This search asks at which pressure the minimum direct gap of W2SeS3 (P3m1) reaches 1.496 eV, within 0.007 eV. PBEsol calculations in GPAW answer it. All structures use geometries that PBE+D3(BJ) relaxed beforehand. Runs exist only at the following settings: 0, 1.5, 3 and 4.5 GPa.

The search begins at 0 GPa, which gives 1.450 eV. A value that is too low at the outermost setting leaves only one direction open. The search therefore tries 3 GPa next and obtains 1.547 eV.

The last two runs, joined by a straight line, point to about 1.4 GPa. The closest available setting, 1.5 GPa, gives 1.500 eV. With this result inside the tolerance, the search is complete.